Finding the biaxial strain in the (001) plane that gives AlPt3 (Cu3Au type) the wanted in-plane stress

Here's the question: at which biaxial strain in the (001) plane does the in-plane stress of AlPt3 (Cu3Au type) reach 2.3 GPa, to within 0.6 GPa? We answer it with PBEsol calculations in GPAW 26.7.0. Our options for the calculation are -1.6, -0.8, +0.8 and +1.6 %. Any answer has to be one of these.

Starting with −1.6 %, the result is −6.2 GPa.
So far the result is too low. We know that more stretching needs more tensile stress. That points us to −0.8 %, which comes out at −2.9 GPa.
A linear estimate from the last two runs points to about +0.46 %. Taking the nearest available setting, +0.8 %, we get 2.6 GPa.
So we are within the tolerance of the target and can stop here.